**Adjusting biaxial strain in the (001) plane to reach a chosen maximum zone-centre phonon frequency without LO shift in ScH2 (fluorite)**

The question was at which biaxial strain in the (001) plane the maximum zone-centre phonon frequency without LO shift of ScH2 (fluorite) came to 1181.32 cm⁻¹, within 1.00 cm⁻¹. This was answered by PBEsol calculations in VASP 6.6.1. Settings available for the runs: 0, +1, +2 and +3 %. Nothing in between could be run.

First run at 0 %: 1208.31 cm⁻¹. The first run had used a setting at one end of the range, and its result was too high. Only settings on one side were left, so +1 % came next. It gave 1198.69 cm⁻¹. The last two results, joined by a straight line, put the target near +2.8 %. The next run was at +3 %, the closest available, and gave 1181.41 cm⁻¹. The search ended here, since the result was inside the tolerance. Total: three runs.